### Matching of a target electronic permittivity within a set of crystals of space group Imma

Calculations with PBE in VASP 6.6.1 are used to find, among 11 crystals of space group Imma, a crystal whose electronic permittivity equals 4.244 to within 0.100. Only one candidate is calculated at a time.

Values of band gap from earlier calculations are given below for all candidates.

```
candidate  band gap (eV)
MgZnGeO4            1.84
MgF2                6.40
LaAlO3              3.82
MgZnSiO4            2.96
CsAlSO              3.00
CaBi2O4             1.73
Si2GeN4             1.85
LaLuCl2O2           4.47
BaSrCl2F2           5.68
SrHfO3              4.00
SrTiO3              1.88
```

Among crystals of space group Imma, earlier results indicate that the electronic permittivity is mostly lower where the band gap is larger. This trend was used in selecting candidates.

For BaSrCl2F2, the first candidate, the electronic permittivity is calculated to be 2.895. As the value falls short of the target, a candidate with a smaller band gap is chosen, namely SrHfO3 (4.00 eV), which yields 4.361. A crystal with a larger band gap is required because the result lies above the target. LaLuCl2O2, with a band gap of 4.47 eV, is calculated next and gives 4.276. As this value lies within the tolerance of the target, the search among the crystals was concluded with this candidate.